## Effective electron mass of HfO2 (P2_1/c) as a function of biaxial strain in the (010) plane

At which biaxial strain in the (010) plane does the effective electron mass of HfO2 (P2_1/c) come to 1.447 mₑ, within 0.020 mₑ? I used PBE calculations in CP2K 2026.2 to find out. I had relaxed the crystal structures with PBEsol before these calculations. My runs can be set up at -1, -0.5, 0, +0.5 and +1 % and nowhere else.

The first run, at 0 %, gives 1.323 mₑ.

That is too low, and one run does not show which way to go, so I made a second run at +0.5 %. It gives 1.436 mₑ.

With this result the search is finished, after two runs in total.